**Pressure required for a target lattice parameter c in La2AlGaO6 (P4/mmm)**

Target: a lattice parameter c of 7.62 Å for La2AlGaO6 (P4/mmm), within 0.01 Å. Variable: pressure. Method: PET-MAD-S 1.6 in UPET 0.3.1. The available settings are limited to 0, 2.5, 5 and 7.5 GPa.

Run 1 at 0 GPa yields 7.66 Å.

The last result was too high. Given that pressure usually shortens the lattice parameters, 2.5 GPa is chosen next. It yields 7.62 Å. The result lies within tolerance. Total: two runs.